Which strain along [0001] under uniaxial stress brings AlGaIn2O6 (R3) to the desired volume per atom

At which strain along [0001] under uniaxial stress does the volume per atom of AlGaIn2O6 (R3) reach 10.67 Å³, within 0.01 Å³? To answer this I ran calculations with PBEsol in Quantum ESPRESSO. Runs are possible only at the following settings: -1, 0, +1 and +2 %.

The starting point was 0 %, where the result was 10.61 Å³. With the result too low, I relied on the fact that stretching a crystal usually gives it more volume. That points towards +1 %, which gave 10.67 Å³. As this is within the tolerance, no further runs were needed. The search took two runs in total.